Using MACE 0.3.16 with MACE-MPA-0, I searched for the strain along [100] under uniaxial stress at which the uniaxial stress of TaVCN (Pmm2) comes to -8.244 GPa, within 0.800 GPa. The settings we could run are -1.5, -0.75, +0.75 and +1.5 %. Nothing in between was computed.

First run at +0.75 %: 3.978 GPa.

The value so far is too high. Since more stretching needs more tensile stress, the next run goes to -0.75 %, which gives -4.086 GPa.

The last two runs, joined by a straight line, hit the target at roughly -1.52 %. -1.5 % is the nearest setting I can use, and it gives -8.281 GPa.

Good enough. The search ends here, after three runs in total.

A summary of each run follows, listed in the order it was done.

```
strain (%)  uniaxial stress (GPa)
0.75                        3.978
-0.75                      -4.086
-1.5                       -8.281
```